Exercise: which of 11 crystals of space group Pm that contain nitrogen has an electronic permittivity of 5.196, within 0.060? The electronic permittivity is calculated with PBE in VASP 6.6.1, one candidate at a time. From earlier calculations, the candidates have the following values of minimum direct gap.

```json
[
  {"candidate": "Al7GaN8", "minimum direct gap (eV)": 3.686},
  {"candidate": "YGa3N4", "minimum direct gap (eV)": 1.439},
  {"candidate": "AlGaB2N4", "minimum direct gap (eV)": 3.991},
  {"candidate": "Al7InN8", "minimum direct gap (eV)": 2.523},
  {"candidate": "ScAl7N8", "minimum direct gap (eV)": 3.884},
  {"candidate": "GaAlN2", "minimum direct gap (eV)": 2.736},
  {"candidate": "ScAlB2N4", "minimum direct gap (eV)": 1.918},
  {"candidate": "Ga3AlN4", "minimum direct gap (eV)": 2.217},
  {"candidate": "Al2GaBN4", "minimum direct gap (eV)": 3.551},
  {"candidate": "Al7BN8", "minimum direct gap (eV)": 3.922},
  {"candidate": "Sc2AlGaN4", "minimum direct gap (eV)": 2.667}
]
```

Use the trend found earlier for crystals of space group Pm that contain nitrogen: a larger minimum direct gap mostly means a lower electronic permittivity.

We start with Ga3AlN4: 5.552. Too high, so the next pick has a larger minimum direct gap: Sc2AlGaN4, 2.667 eV, giving 6.128. With Sc2AlGaN4, the result departs from the target despite the rule of thumb. Minimum direct gap is therefore not everything, and we proceed. Since the value is too high, ScAl7N8 follows, its minimum direct gap being larger at 3.884 eV. It yields 4.905. The last two results, on a straight line, meet the target at a minimum direct gap of about 3.594 eV. Nearest among those left: Al2GaBN4, 3.551 eV, giving 5.058. Too low, so the next pick has a smaller minimum direct gap: GaAlN2, 2.736 eV, giving 5.157. Its value matches 5.196 within the tolerance, so this is the crystal looked for.